Which of 11 crystals that contain caesium has a mean nearest-neighbour distance of 3.9489 Å, to within 0.0500 Å? The mean nearest-neighbour distance is obtained candidate by candidate from PBE+D3(BJ) calculations in CP2K.

The mean atomic mass of each candidate is already known and is listed below.

```
candidate	mean atomic mass (u)
CsLaNF (R3m)	76
Cs5KTe2H2 (I4/mmm)	96
Cs2InAgBr6 (Fm-3m)	97
CsRbGeF6 (F-43m)	45
CsK2Na (P4/mmm)	59
CsMgCl3 (P6_3/mmc)	53
Cs3Sb (Fm-3m)	130
CsI (rock salt)	130
Cs2InAgI6 (Fm-3m)	125
CsRbMg2Cl6 (P-6m2)	48
Cs2InAgCl6 (Fm-3m)	70
```

In earlier work on crystals that contain caesium, crystals with a higher mean atomic mass were mostly found to have a larger mean nearest-neighbour distance. The search uses this tendency to select candidates.

Calculated first, Cs2InAgBr6 has a mean nearest-neighbour distance of 2.9685 Å. A result below the target calls for a crystal with a higher mean atomic mass. The next candidate, Cs3Sb (130 u), gives 3.9838 Å. With its result inside the tolerance, this crystal is the one sought, and no further candidates are examined.